**Mg2Pt (I4/mcm): adjusting thickness of a film with (101) faces to reach a required mean nearest-neighbour distance**

We seek the thickness of a film with (101) faces for which the calculated mean nearest-neighbour distance of Mg2Pt (I4/mcm) equals 2.6570 Å within 0.0020 Å. All runs use PET-OMAD-S in UPET. Only the settings 6.3, 10.5, 14.7 and 18.9 Å can be computed.

We begin at 10.5 Å, which yields 2.6387 Å. With the value below the target and no trend yet known, the next run is at 18.9 Å. It yields 2.6665 Å. Between 10.5 Å and 18.9 Å the value passes the target. The next run, at 14.7 Å, yields 2.6562 Å. Since this value is within the tolerance, no further run is needed. In total, the search took three runs.